**Finding a crystal with a wanted effective hole mass among crystals of four elements**

Here we look for a crystal with an effective hole mass of 2.044 mₑ, within 0.090 mₑ, among 12 crystals of four elements. One candidate at a time is calculated with LDA using SIESTA. For the geometry, the structures were taken as relaxed earlier with PBE. Here is the band gap of every candidate, taken from earlier calculations:

| candidate | band gap (eV) |
|---|---|
| TaNbAg2O6 (R3) | 1.87 |
| ZrHfSi2O8 (I-4m2) | 4.46 |
| Li2NbBiO6 (R-3) | 1.11 |
| Sc2AlGaN4 (Cm) | 0.90 |
| ZnCdSn2O6 (R3) | 0.96 |
| ZnSi2SnO7 (C2) | 2.84 |
| CsLi2AuS2 (C2/m) | 2.44 |
| HfCd2GeO6 (R3) | 1.84 |
| MgZnSi2O6 (Pmc2_1) | 4.45 |
| KSn2BiO6 (Amm2) | 0.55 |
| MgCd3HgTe5 (Imm2) | 0.42 |
| YAlGaN3 (P3m1) | 1.67 |

Here a trend helps: among crystals of four elements, a larger band gap mostly goes with a larger effective hole mass, according to earlier results. This guides which candidate to try next.

First on the list is TaNbAg2O6, which gives an effective hole mass of 1.810 mₑ. This is too low, so a crystal with a larger band gap is taken next: CsLi2AuS2, with 2.44 eV. It gives 1.529 mₑ. The result for CsLi2AuS2 moved away from the target, against the rule of thumb. So band gap is not all that counts, and the search continues. Because the result is too low, we choose ZnSi2SnO7, whose band gap of 2.84 eV is larger. Its result is 2.101 mₑ. This is the crystal we were looking for, so the search is finished.